## The electron affinity of films that contain aluminium and selection of a candidate with the target value

The aim was to find which of 10 films that contain aluminium has an electron affinity of 3.38 eV to within 0.05 eV. Candidates were calculated one after another with GPAW 26.7.0 at the HSE06@PBE level. Prior to these calculations, all structures were relaxed at the PBE level. Values of the band gap are available from earlier calculations for all candidates and are collected in the following table.

| candidate | crystal structure | film | band gap (eV) |
|---|---|---|---|
| Ga3AlAs4(010) | Cm | 8.2 Å | 1.71 |
| Y2Al2SO5(11-20) | – | 11 Å, S at the surface | 4.56 |
| Al2InSbP2(010) | – | 12 Å, Sb at the surface | 0.88 |
| AlGaIn2P4(11-20) | P3m1 | 8.1 Å | 2.44 |
| GaAlP2(11-20) | R3m | 7.8 Å | 2.06 |
| AlInAs2(11-20) | R3m | 6.3 Å | 1.02 |
| Al5As2P3(100) | Imm2 | 5.9 Å | 0.98 |
| Al4GaP5(100) | I-4 | 4.4 Å | 1.32 |
| Al2O3(11-20) | R-3c | 4.8 Å | 4.66 |
| AlGa2N3(010) | Imm2 | 9.5 Å | 3.18 |

Candidates were selected with the help of earlier results for films that contain aluminium, which show that a larger band gap mostly coincides with a smaller electron affinity.

The first candidate was AlGaIn2P4(11-20), for which an electron affinity of 3.50 eV was obtained. This result is too high, so a crystal with a larger band gap was chosen next: AlGa2N3(010), whose band gap is 3.18 eV. It gave 3.57 eV. The result for AlGa2N3(010) moved away from the target, contrary to the rule of thumb, which indicates that the band gap is not the only factor. The search was nevertheless continued. A crystal with a larger band gap was required, since the result was too high. For Y2Al2SO5(11-20), with 4.56 eV, the calculation yielded 3.66 eV. Contrary to expectation, the value obtained for Y2Al2SO5(11-20) lies further from the target, showing that the band gap alone does not govern the outcome. The search was continued. As the value was too high, Al2O3(11-20) was taken next because of its larger band gap of 4.66 eV. A value of 3.38 eV was obtained. This crystal is therefore the one that was sought, and the search was ended.